To find which of 11 films that contain antimony came to an ionisation energy of 4.88 eV, within 0.04 eV, candidates were calculated singly in the unnamed code with PBEsol. The following table lists the mean nearest-neighbour distance of every candidate, as obtained in earlier calculations.

| candidate | crystal structure | film | mean nearest-neighbour distance (Å) |
|---|---|---|---|
| AlGa2SbAs2(11-20) | P3m1 | 10.3 Å | 2.473 |
| CuSbS2(100) | Pnma | 12.0 Å | 2.327 |
| NaSb(001) | P2_1/c | 5.5 Å | 3.008 |
| Al3Ga2SbAs4(11-20) | R3m | 8.1 Å | 2.457 |
| Ga3In3Sb2As4(010) | Cm | 12.8 Å | 2.535 |
| Al3SbAsP(010) | Cm | 4.1 Å | 2.378 |
| CoSbS(100) | Pmn2_1 | 3.6 Å | 2.236 |
| Al4SbP3(11-20) | R3m | 8.0 Å | 2.377 |
| MgSb2O6(100) | P4_2/mnm | 7.0 Å | 1.954 |
| AlSb(110) | zinc blende | 8.7 Å | 2.652 |
| AlIn4Sb5(010) | Cm | 9.1 Å | 2.753 |

The search was guided by a trend seen earlier for films that contain antimony: where the mean nearest-neighbour distance was larger, the ionisation energy was mostly lower.

The first candidate was Al3Ga2SbAs4(11-20), whose ionisation energy came out as 5.07 eV. The result was too high, so a crystal with a larger mean nearest-neighbour distance was taken next: Ga3In3Sb2As4(010), whose mean nearest-neighbour distance is 2.535 Å. It gave 4.59 eV. A linear estimate from the last two results placed the target near a mean nearest-neighbour distance of 2.488 Å. The closest candidate left was AlGa2SbAs2(11-20), with 2.473 Å, which gave 4.87 eV. The crystal therefore met the requirement, and the search stopped here.